## Biaxial strain in the (10-10) plane and the minimum direct gap of Al2SbP (R3m)

The target was a minimum direct gap of 0.310 eV, within 0.004 eV, for Al2SbP (R3m), to be reached by choosing the biaxial strain in the (10-10) plane. The calculations were done with PBEsol in VASP. Only -1.5, -1, -0.5 and 0 % were available as settings for the runs.

At 0 %, the first result was 0.362 eV.

Because the first run had already used an extreme setting and its value was too high, the search could only move in one direction. The next run used −1 %, which gave 0.309 eV.

This met the target within the tolerance. In all, two runs were made.

Interpolated between the runs, the setting for exactly 0.310 eV was about −0.981 %.